The strain along [010] under uniaxial stress at which Al4AsP3 (Amm2) has a mean nearest-neighbour distance of 2.3661 Å (tolerance 0.0007 Å) is determined from a series of PET-OMAD-S+D3(BJ) calculations with UPET. Calculations are available only at -1.2, 0, +1.2 and +2.4 %.

An initial calculation at 0 % gives 2.3584 Å. It is known that stretching a crystal usually moves its atoms apart. As the value so far is too low, the search continued with +1.2 %. The result was 2.3630 Å. By a linear estimate from the two latest runs, the target lies at about +2.0 %. The run is made at +2.4 %, the nearest possible setting, and gives 2.3663 Å. The deviation from the target 2.3661 Å is within the tolerance, so the search stops here.